Crystals that contain caesium: search for a crystal with the required formation energy

Calculations with PBE in Quantum ESPRESSO were run one candidate at a time to find which of 14 crystals that contain caesium gives a formation energy of −1.477 eV/atom within 0.060 eV/atom. Earlier calculations had given the following values of volume per atom for the candidates.

```
candidate	volume per atom (Å³)
Cs2LiFeF6 (P-3m1)	18.3
Cs2IrI3Cl3 (R3m)	39.4
CsPbI3 (P4/mbm)	50.8
Cs2Al2SO3 (R-3m)	21.0
Cs3Tl2Cl5 (P4/mmm)	34.0
Cs4TaBiBr12 (P-3m1)	42.6
Cs2Na2TeS (P4mm)	36.2
Cs2LaAgCl6 (Fm-3m)	34.2
Cs2InBiBrCl5 (I4mm)	39.1
CsKNa2 (P4/mmm)	62.6
CsTlPb2F6 (R3)	22.6
CsSrCl3 (Cmcm)	35.6
Cs4RbI3Br2 (P4/mmm)	46.2
Cs2TlPb3I9 (P-3m1)	51.8
```

The choice was guided by earlier results for crystals that contain caesium, among which a larger volume per atom mostly went with a higher formation energy. The first candidate was Cs2IrI3Cl3, with a formation energy of −1.051 eV/atom. To bring the value down, a smaller volume per atom was needed. Cs3Tl2Cl5, at 34.0 Å³, was calculated and returned −1.576 eV/atom. A straight line through the last two results put the target at a volume per atom of about 35.0 Å³. Of the remaining candidates, CsSrCl3 came nearest (35.6 Å³) and gave −2.359 eV/atom. The result for CsSrCl3 moved away from the target, contrary to the rule of thumb, so the volume per atom was not all that counted. The search continued. To bring the value up, a larger volume per atom was needed. Cs2InBiBrCl5, at 39.1 Å³, was calculated and returned −1.438 eV/atom. This crystal matched the requirement, and the search ended after four runs.